Finding the shear strain between [0001] and [11-20] that gives LiO (P6_3/mmc) its wanted mean nearest-neighbour distance

The task: find the shear strain between [0001] and [11-20] that gives LiO (P6_3/mmc) a mean nearest-neighbour distance of 1.778 Å, within 0.001 Å. We use PBEsol in the unnamed plane-wave code. The available runs use 0, +1.5, +3 and +4.5 %, and nothing lies in between.

At 0 %, the first calculation yields 1.783 Å. The search starts at the end of the available range, but the value there is too high. As a result, every remaining candidate lies on one side, and +1.5 % comes next. It yields 1.778 Å. With this value inside the tolerance, no further run is needed.